The task in this entry is to find the biaxial strain in the (100) plane at which the density of HfNbV2O8 (C2/m) comes to 6.19 g/cm³, with a tolerance of 0.01 g/cm³. I use PBE in VASP 6.6.1. Calculations can be done at -1.2, 0, +1.2 and +2.4 % and at no other settings.

The first run, at 0 %, gives 6.14 g/cm³.
I next try −1.2 %, because the current value is too low and stretching a crystal usually lowers its density. The run gives 6.19 g/cm³.
This run settles the question. The setting −1.2 % gives 6.19 g/cm³.